At which biaxial strain in its plane does Ga3TeSeS (single layer) have a minimum direct gap of 1.484 eV? A deviation of up to 0.010 eV is accepted. The search uses LDA calculations run in GPAW 26.7.0. Calculations can be performed at 0, +0.75, +1.5 and +3 % and at no other setting.

At 0 %, the first run gives 1.767 eV.

The first run used a setting at one end of the range. Its result was too high. Only settings on one side now remain. The next run uses +1.5 %. It gives 1.705 eV.

The last change helped but fell short. The next setting, +3 %, lies further in the same direction. It gives 1.478 eV.

The condition is fulfilled. No further runs are needed.

Interpolating between the runs gives about +2.960 % for exactly 1.484 eV.